For CaPbSb4O12 (P-31m), the strain along [1-100] under uniaxial stress is varied until the uniaxial stress equals -3.4 GPa within 0.3 GPa. Each run is a PET-MAD-S 1.6 calculation in UPET. Calculations can be carried out for -2, -1, +1 and +2 % only, and at no other setting.

The first run, at +2 %, gives 3.4 GPa.

Status: too high. Because more stretching needs more tensile stress, the search moves to -1 %, which yields -1.8 GPa.

Drawing a straight line through the last two points puts the target near -1.9 %. The run at -2 %, the closest available setting, gives -3.5 GPa.

This is within tolerance of the target, and the search ends.